## Selection among crystals that contain phosphorus by minimum optical phonon frequency

Which of 11 crystals that contain phosphorus has a minimum optical phonon frequency of 137.41 cm⁻¹ within 6.00 cm⁻¹? Candidates are calculated one at a time with PET-MAD-S 1.6 in UPET 0.3.1. Candidate bulk moduli from earlier calculations are tabulated below.

| candidate | structure | bulk modulus (GPa) |
|---|---|---|
| Al2AsP | C2 | 73 |
| Al5InAs3P3 | Cm | 70 |
| Ga3In2Sb4P | R3m | 47 |
| ScVSbP | P6_3mc | 101 |
| Al4P3N | P-43m | 104 |
| Ga5SbAs3P | Cm | 62 |
| BaCu2AsP | I4mm | 65 |
| AlB2PN2 | Imm2 | 123 |
| W3Mo3B2P2 | Amm2 | 274 |
| GaBP2 | P-4m2 | 118 |
| In5SbAs3P | R3m | 54 |

Among crystals that contain phosphorus, bulk modulus and minimum optical phonon frequency mostly rise together in earlier results: a higher bulk modulus goes with a higher minimum optical phonon frequency. The search uses this.

Candidate 1: Al5InAs3P3. Result: 52.24 cm⁻¹.

Since the value falls short of the target, AlB2PN2 is chosen next for its higher bulk modulus of 123 GPa. Result: 135.71 cm⁻¹.

The target of 137.41 cm⁻¹ is met by this crystal, and the search stops here.